The minimum direct gap of K4CdP2 (R-3m) is to be brought to 1.698 eV, within 0.006 eV, by choosing the strain along [0001] under uniaxial stress. Each run is an HSE06@PBE calculation in GPAW 26.7.0. Before these calculations, the structures were relaxed with LDA. The available settings are 0, +1, +2 and +3 %. Runs cannot be performed anywhere else.

At +3 % the result is 1.662 eV. Since the first run was already at an end of the range and came out too low, all remaining settings lie on one side. +2 % is next and gives 1.701 eV. This is within the tolerance of the target, so the search ends here. By interpolation, the setting for exactly 1.698 eV is about +2.08 %.